Calculations with PET-MAD-S 1.6 (UPET) are used to find the biaxial strain in the (0001) plane that brings the density of MgGeN2 (R3m) to 4.42 g/cm³, within 0.02 g/cm³. Calculations are available only at the following settings: -2.4, -1.2, 0, +1.2 and +2.4 %.

Starting at 0 %, the calculation returns 4.34 g/cm³. The current value is too low. Since stretching a crystal usually lowers its density, the next run uses -1.2 % and gives 4.43 g/cm³. This meets the target of 4.42 g/cm³ within tolerance, and the search stops. Interpolation between runs gives exactly 4.42 g/cm³ at about -1.07 %.